Which of 16 crystals of space group P6/mmm has a density of states near the Fermi level of 0.20 states/eV per atom, within 0.02 states/eV per atom? We calculate the density of states near the Fermi level for one candidate at a time with HSE06 in the unnamed code.

For every candidate we already know the mean atomic mass, given in the following table.

| candidate | mean atomic mass (u) |
|---|---|
| Al3Mo4 | 66 |
| Nb4Al3 | 65 |
| Cu2Mo | 74 |
| Ti | 48 |
| Cu2W | 104 |
| FeSb | 89 |
| SrGa2Au3 | 136 |
| FeSn | 87 |
| TiCu2 | 58 |
| Ti4Al3 | 39 |
| NiGe | 66 |
| SrGa2Pt3 | 135 |
| SrGa2Ag3 | 92 |
| NbAu2 | 162 |
| TaCu2 | 103 |
| BaGa2 | 92 |

Within crystals of space group P6/mmm, earlier results show the mean atomic masses and densities of states near the Fermi level mostly moving in opposite directions, with a higher mean atomic mass usually meaning a lower density of states near the Fermi level. This is what guides our choice.

1. For the first candidate, Nb4Al3, the calculation gives 0.62 states/eV per atom.
2. The value is too high. NbAu2 has a higher mean atomic mass, namely 162 u, so it comes next, giving 0.22 states/eV per atom.

The value agrees with the target within the tolerance, and the search is complete after two runs.